Using r2SCAN as run in the unnamed code, calculations are performed for Sn7C (P-43m) at several values of the shear strain between [001] and [110] until its maximum zone-centre phonon frequency without LO shift lies within 1.00 cm⁻¹ of 434.67 cm⁻¹. Only the settings 0, +1.5, +3 and +4.5 % are available for the runs.

At +4.5 %, the first run gives a value of 442.65 cm⁻¹. With the first run at an extreme setting and its value too high, all remaining choices lay on one side. Of these, +3 % was taken next. Its result was 437.47 cm⁻¹. Drawing a straight line through the last two runs places the target near +2.2 %. The closest setting that can be used is +1.5 %, and there the result is 432.02 cm⁻¹. The target of 434.67 cm⁻¹ lies between the results for +1.5 % and +3 %, which are neighbouring settings, yet neither result falls within the tolerance. The closest is +1.5 %, with 432.02 cm⁻¹. A straight line between the two results reaches the target at about +2.2 %.